## Screening crystals of two elements by volume per atom

The task: among 10 crystals of two elements, find one with a volume per atom of 18.3 Å³, within 0.5 Å³. Each candidate takes a PBE calculation in VASP 6.6.1, run one after another.

For guidance we use the mean atomic mass, which is known for all candidates:

```
candidate    structure  mean atomic mass (u)
Ge4F            P6/mmm                 61.90
CaS          rock salt                 36.07
SiSe4            Im-3m                 68.79
ZrB        zinc blende                 51.02
YTl4              P4mm                181.29
KSb3        Cu3Au type                101.09
Hf4Te           P4/nmm                168.31
Na2C            P6/mmm                 19.33
Zn3S            I4/mmm                 57.05
Sc2B3             P3m1                 24.47
```

Earlier results for crystals of two elements show that those with a higher mean atomic mass mostly have a larger volume per atom. We use this to guide the choice. The calculation for Na2C, the first candidate, gives 16.1 Å³. The result is below the target, so we move to a higher mean atomic mass. The crystal ZrB, at 51.02 u, gives 18.5 Å³. So this is the crystal we wanted, found after two runs.